## Which biaxial strain in the (100) plane gives Ga2O3 (C2/m) the strain normal to the plane I wanted

I searched for the biaxial strain in the (100) plane at which the strain normal to the plane of Ga2O3 (C2/m) comes to 2.7 %, with a tolerance of 0.2 %, running GFN1-xTB in tblite 0.8.0. Runs are only possible at -2, -1, +1 and +2 %, so I'll stick to those.

My first run was at -1 %, which gives 1.3 %.

The current value is too low. I went to -2 % because a crystal that is stretched in a plane usually gets thinner across it, and that run returned 2.6 %.

That is within the tolerance, so I stopped there.